We calculate the minimum direct gap of CsScTl2F6 (I4/m) with LAK in VASP at several values of the pressure, and stop when it reaches 4.500 eV within 0.020 eV. The crystal structures come from an earlier relaxation with r2SCAN. At present the workflow accepts just the settings 0, 2, 4 and 8 GPa.

We start at 8 GPa and get 4.204 eV.

Because the first run starts at the end of the available range and falls short of the target, the search continues only on the remaining side. Setting 4 GPa follows and yields 4.353 eV.

The last two runs define a straight line that meets the target at roughly 0.1 GPa. We take 0 GPa, the nearest available setting, and obtain 4.539 eV.

With the target bracketed by 0 GPa and 4 GPa, we choose 2 GPa next and obtain 4.441 eV.

The search ends without a match. Settings 0 GPa and 2 GPa are neighbours and enclose 4.500 eV, yet both miss the tolerance. Of the two, 0 GPa gives the closer value, 4.539 eV, and a linear estimate places the target near 0.8 GPa.